The search ran over 10 crystals that contain calcium, looking for an elastic constant C11 of 514 GPa within 20 GPa. Candidates were calculated one after another with r2SCAN in VASP 6.6.1. Earlier calculations had already given us the mean nearest-neighbour distance of all the candidates. They are listed here.

```
candidate                  mean nearest-neighbour distance (Å)
Ca3GeO (Pm-3m)                                           2.553
Ca2Si (antifluorite)                                     3.104
Ca3AsBr3 (Pm-3m)                                         2.964
CaCdO2 (P4/mmm)                                          2.376
CaTaNO2 (P4/mmm)                                         2.159
CaTa2O6 (Fm-3m)                                          2.059
CaSi2 (P4_132)                                           2.606
CaSi2 (P4_332)                                           2.605
CaMoO3 (cubic perovskite)                                2.130
K5Ca2P3 (I4/mmm)                                         3.215
```

The choice was guided by earlier results for crystals that contain calcium, where those with a larger mean nearest-neighbour distance mostly had a lower elastic constant C11. The search began with CaMoO3, at 389 GPa. With the result below the target, we chose CaTa2O6, which had a smaller mean nearest-neighbour distance at 2.059 Å, and got 502 GPa. This was the crystal we wanted, so we stopped there.